The target is a maximum zone-centre phonon frequency without LO shift of 265.4 cm⁻¹, within 20.0 cm⁻¹. The candidates are 11 crystals that contain cadmium. Each run uses MACE-MPA-0+D3(BJ) in MACE on one candidate.

The mean nearest-neighbour distance of each candidate is known from earlier calculations. The table lists these values.

```
candidate	mean nearest-neighbour distance (Å)
La2MnCdO6 (R-3)	2.05
ZnCd4TeSe4 (R3m)	2.62
MgZnCd2Te4 (P3m1)	2.75
Zn2Be3Cd2Se7 (R3m)	2.33
Zn2CdSnO4 (Imm2)	2.07
MgZnCdO3 (P3m1)	2.01
Zn2Be3Cd2Te7 (R3m)	2.54
Cd3H4O5 (P-3m1)	1.43
Nb2ZnCdO7 (C2)	1.92
Cd4HgSe5 (Cm)	2.66
Cd4Pb2SeS5 (P3m1)	2.63
```

For crystals that contain cadmium, earlier results link mean nearest-neighbour distance and maximum zone-centre phonon frequency without LO shift. A higher value of one mostly comes with a lower value of the other. The choice of candidates follows this. The first candidate is Cd3H4O5. Its maximum zone-centre phonon frequency without LO shift comes out as 3727.2 cm⁻¹. This result is too high. A crystal with a larger mean nearest-neighbour distance is therefore next. This is MgZnCd2Te4, with a mean nearest-neighbour distance of 2.75 Å. It gives 263.8 cm⁻¹. The result matches the target of 265.4 cm⁻¹ within the tolerance. The search ends with this crystal.